The target is an elastic constant C11 of 237 GPa, with a tolerance of 9 GPa. We compute candidates from 9 crystals that contain aluminium one after the other, using PBEsol in the unnamed code.

Before the search starts, we list the volume per atom of each candidate from earlier calculations.

```
candidate   structure  volume per atom (Å³)
TiTaAl2        I4/mmm                15.970
Al2CuPt          P3m1                14.359
AlGaBi2         I-42d                31.886
Al3GaO6           R-3                 9.335
InAlN2           P3m1                12.896
Hf2AlN           R-3m                15.485
AlGaIn2Se6      P-6m2                24.296
YMnAl          P4/nmm                19.723
NbAl5Co4       P4/mmm                12.248
```

Among crystals that contain aluminium, a larger volume per atom has mostly gone together with a lower elastic constant C11 in earlier results, and the search makes use of this.

The search opens with AlGaIn2Se6. Its elastic constant C11 is 86 GPa. This is too low, so we take a crystal with a smaller volume per atom next: Hf2AlN, whose volume per atom is 15.485 Å³. It gives 312 GPa. From a linear estimate through the last two points, the target lies at a volume per atom of about 18.409 Å³. YMnAl, at 19.723 Å³, comes closest and returns 136 GPa. A straight line through the last two results puts the target at a volume per atom of about 17.291 Å³. Among the remaining candidates TiTaAl2 comes nearest (15.970 Å³), and it gives 189 GPa. After four runs, we stop the search. Judging from the results and the rule that guides the search, the wanted crystal has a volume per atom between 15.485 Å³ and 15.970 Å³. No remaining candidate has a volume per atom in this interval. Of the computed crystals, TiTaAl2 comes closest, with 189 GPa.